**Selecting from crystals of space group P3m1 by longitudinal speed of sound**

Which of 12 crystals of space group P3m1 has a longitudinal speed of sound of 5.341 km/s, within 0.200 km/s? The longitudinal speed of sound is calculated for one candidate at a time with MACE-MPA-0 in MACE.

Values of the volume per atom, known from earlier calculations, are listed for all candidates below.

| candidate | volume per atom (Å³) |
|---|---|
| MgZn4Cd3O8 | 13.987 |
| Hg4Te2SeS | 33.062 |
| TaCo2Cu | 13.225 |
| VCr2WN4 | 8.941 |
| PtSnPbC | 21.515 |
| Co2PtRh | 13.297 |
| CdSiTeC | 22.341 |
| NdMn6Si3Ge3 | 14.337 |
| TiCr3Mo4N8 | 9.428 |
| Al2GaN3 | 10.995 |
| TiAlN2 | 11.274 |
| InNi2AuSb | 17.468 |

Earlier results for crystals of space group P3m1 show that those with a larger volume per atom mostly have a lower longitudinal speed of sound. This relation guides the choice of the next candidate.

1. The first candidate is CdSiTeC, with a longitudinal speed of sound of 3.596 km/s.
2. The result is too low, so a crystal with a smaller volume per atom is taken next: InNi2AuSb, with a volume per atom of 17.468 Å³. It gives 3.877 km/s.
3. Being too low, the last result points to a smaller volume per atom. TaCo2Cu, with 13.225 Å³, is calculated next and gives 4.183 km/s.
4. The last value being too low, TiCr3Mo4N8 follows, with a smaller volume per atom of 9.428 Å³. It returns 8.681 km/s.
5. On a linear estimate from the last two results, a volume per atom of roughly 12.247 Å³ is required. The nearest remaining candidate is TiAlN2, at 11.274 Å³, which yields 8.456 km/s.

The search ends without a match. Based on the results so far and the rule guiding the search, the wanted crystal should have a volume per atom between 11.274 Å³ and 13.225 Å³, yet none of the untried candidates falls in that range. The closest result was that of TaCo2Cu, at 4.183 km/s.